It is to be determined at which biaxial strain in the (001) plane the in-plane stress of Cs2CdFeC6N6 (Fm-3m) is 1.20 GPa, with a tolerance of 0.20 GPa. SevenNet-0 calculations in SevenNet are used for this. The choice of setting is confined to -2.4, -1.2, +1.2 and +2.4 %, as runs cannot be performed anywhere else.

A first run was made at +1.2 %, giving 0.70 GPa.

The value obtained so far is too low. Since more stretching needs more tensile stress, the next run is made with +2.4 %, which gives 1.29 GPa.

The result lies within the tolerance of the target, and no further runs are made. In total, two runs were required.

The setting that would give exactly 1.20 GPa is estimated at about +2.22 % by interpolation between the runs.